The question is which of 15 crystals that contain gallium has a Fermi velocity of 8.997 ×10⁵ m/s, within 0.300 ×10⁵ m/s. It is answered by calculating the Fermi velocity of the candidates one by one, with PBE+D3 in CP2K 2026.2. The mean nearest-neighbour distance of each candidate is known from earlier calculations and is listed in the following table.

```
candidate     structure  mean nearest-neighbour distance (Å)
GaAg            WC type                                2.792
GaN             WC type                                2.178
CaGa2            P6/mmm                                2.753
Ga2Au      antifluorite                                2.645
GaAuTe2            R-3m                                2.897
GaAlAs2          P4/mmm                                2.655
AlGaC      half-Heusler                                2.383
LiGaAg2         Heusler                                2.715
GaGeSn2              Cm                                2.769
Li3Ga             Fm-3m                                2.715
AlGaSbN            Pmm2                                2.149
GaAlSb2          P4/mmm                                2.870
GaIn2            I4/mmm                                3.128
GaAlP2           P4/mmm                                2.540
AlGaSbN             R3m                                2.125
```

The choice of candidates can be guided by earlier results for crystals that contain gallium. In those, the Fermi velocity was mostly higher when the mean nearest-neighbour distance was larger.

The calculation is first made for Li3Ga, giving 8.385 ×10⁵ m/s. The value is too low. The next candidate is therefore GaAg, whose mean nearest-neighbour distance of 2.792 Å is larger, and 11.675 ×10⁵ m/s is found for it. The value is too high. The next candidate is therefore CaGa2, whose mean nearest-neighbour distance of 2.753 Å is smaller, and 6.916 ×10⁵ m/s is found for it. The result lies below the target. For this reason GaGeSn2 is taken next, as its mean nearest-neighbour distance is larger (2.769 Å). A value of 8.884 ×10⁵ m/s is obtained. This result lies within the tolerance, and the search among the crystals is stopped here after four runs.